Calculations with PBE, carried out in VASP 6.6.1, are used to find the biaxial strain in the (11-20) plane that brings the mean nearest-neighbour distance of CoNi2RuSi8 (R-3m) to 2.3540 Å, within 0.0010 Å. Runs exist for 0, +1.2, +2.4 and +3.6 % only.

The first run, at +2.4 %, gives 2.3599 Å. The value so far is too high. Since stretching a crystal usually moves its atoms apart, the next setting is +1.2 %, on the side this points to. It gives 2.3537 Å. That result meets the target of 2.3540 Å within the tolerance, so no further runs are needed.